For SiSe2 (Ibam), we seek the pressure giving a volume per atom of 26.3 Å³, with a tolerance of 0.4 Å³, from PBEsol calculations carried out in the unnamed code. Calculations are available only at 0, 0.3, 0.7, 1.5, 3, 5, 7.5, 10 and 15 GPa.

We begin at 0 GPa, which gives 28.6 Å³. The value so far is too high. Since pressure lowers the volume per atom, the next run used 0.7 GPa, which gave 26.4 Å³. The search ends at 0.7 GPa, where the result, 26.4 Å³, agrees with 26.3 Å³ within the tolerance.